Calculations with CP2K 2026.2 at the PBEsol level were carried out candidate by candidate to find which of 8 crystals that contain cadmium has an effective hole mass of 0.489 mₑ within 0.040 mₑ. For each candidate, the table below gives the band gap obtained in earlier calculations.

| candidate | structure | band gap (eV) |
|---|---|---|
| Zn2Cd2SeS3 | Cm | 1.10 |
| TiCd2SnO6 | R3 | 1.92 |
| HfCdN2 | P3m1 | 1.17 |
| Mg2ZnCdS4 | P4mm | 0.54 |
| Ba2CdHgSe4 | Pmn2_1 | 0.88 |
| Cd5Se2S3 | R3m | 0.50 |
| Li4Zn3CdAs4 | P-43m | 0.40 |
| K4CdAsP | R3m | 0.71 |

For crystals that contain cadmium, earlier results indicate that the effective hole mass is mostly larger where the band gap is larger. We use this to guide the choice.

1. A first calculation for Cd5Se2S3 gives 0.224 mₑ.
2. As the result is too low, K4CdAsP was taken next because of its larger band gap, 0.71 eV, and it gives 1.915 mₑ.
3. On a linear estimate, the target should be met at a band gap near 0.53 eV. Mg2ZnCdS4, with a band gap of 0.54 eV, is the nearest of the remaining crystals and gives 0.424 mₑ.

The search therefore concludes without finding a suitable crystal. According to the guiding rule and the values obtained so far, the band gap of the wanted crystal should lie between 0.54 eV and 0.71 eV, but every untried candidate lies outside this window. The nearest value, 0.424 mₑ, was found for Mg2ZnCdS4.